Which of the crystals with the wurtzite structure has the wanted elastic constant C13

The target is an elastic constant C13 of 31 GPa, within 1 GPa. The candidates are 10 crystals with the wurtzite structure. They are calculated one after the other with SevenNet-0 in SevenNet 0.13.0.

We start from earlier calculations of the mean nearest-neighbour distance. The table gives it for every candidate.

```
candidate  mean nearest-neighbour distance (Å)
AlAs                                    2.4832
BeO                                     1.6562
AlP                                     2.3819
ZnSe                                    2.4871
ZnS                                     2.3605
CdSe                                    2.6892
InP                                     2.5741
CdS                                     2.5733
BeS                                     2.1103
MgSe                                    2.5978
```

We rely on a trend seen in crystals with the wurtzite structure. There, the elastic constant C13 is mostly lower when the mean nearest-neighbour distance is larger. The trend applies only to crystals with the wurtzite structure.

The search begins with InP. The result is 35 GPa. Too high. Next comes MgSe, whose mean nearest-neighbour distance is larger at 2.5978 Å. Its result is 31 GPa. Its result meets the target of 31 GPa. This crystal is the answer.